We determine the share of N replaced by C at which the lattice parameter a of AlN (rock salt) reaches 4.073 Å to within 0.001 Å, using PBEsol calculations in VASP. The settings considered here are limited to 0, 3.7, 6.25 and 12.5 %.

The search begins at 3.7 %, where the value is 4.053 Å. With the result too low and only one point available, the trend cannot be inferred, so we also calculate at 12.5 %, obtaining 4.072 Å. As this matches 4.073 Å within the tolerance, the procedure is complete after two runs.